Here the question is which of 13 films that contain oxygen has an ionisation energy of 3.73 eV, within 0.20 eV. To answer it, I calculate the ionisation energy with r2SCAN+D3(BJ)-ATM in the unnamed code, one crystal at a time.

From earlier calculations I already know the mean nearest-neighbour distance of each candidate:

\begin{tabular}{lrrr}
\hline
candidate & crystal structure & film & mean nearest-neighbour distance (Å) \\
\hline
K2O(110) & antifluorite & 9.0 Å & 2.644 \\
Sc6TeO12(11-20) & R-3 & 9.2 Å & 1.962 \\
TiO2(101) & I4\_1/amd & 7.0 Å & 1.849 \\
Mg4VO5(001) & I4/m & 8.5 Å & 2.083 \\
ScIn2Cu3O6(010) & C2/m & 14.8 Å & 1.895 \\
MgSnO3(11-20) & R-3 & 5.3 Å & 1.993 \\
TiZnO3(10-11) & R-3 & 16.7 Å & 1.875 \\
Sr2ZnCu2S2O2(100) & I4/mmm & 7.9 Å & 2.230 \\
ScHfTaO6(100) & P4\_2nm & 7.2 Å & 1.951 \\
Al2SiGeO7(010) & Cm & 11.8 Å & 1.705 \\
Na2LiRh3O6(010) & C2/m & 14.1 Å & 2.076 \\
Mg4Zn3O7(100) & C2/m & 9.5 Å & 2.027 \\
ThGeO4(001) & I4\_1/a & 14.3 Å & 1.864 \\
\hline
\end{tabular}

Earlier results for films that contain oxygen show that those with a larger mean nearest-neighbour distance mostly have a lower ionisation energy. I use this to guide my choice.

I start with Mg4VO5(001), whose ionisation energy comes out as 1.84 eV. Since the value is too low, I choose a crystal with a smaller mean nearest-neighbour distance, namely ThGeO4(001) at 1.864 Å. Its result is 7.04 eV. From the last two results, a straight line suggests a mean nearest-neighbour distance near 2.003 Å. I take MgSnO3(11-20), the nearest of those left at 1.993 Å, and obtain 7.11 eV. For MgSnO3(11-20) the result went against the rule of thumb and away from the target. This tells me that more than the mean nearest-neighbour distance matters, and I go on with the search. Since the value is too high, I choose a crystal with a larger mean nearest-neighbour distance, namely Na2LiRh3O6(010) at 2.076 Å. Its result is 3.62 eV. This crystal meets the requirement, so no further candidates need to be checked.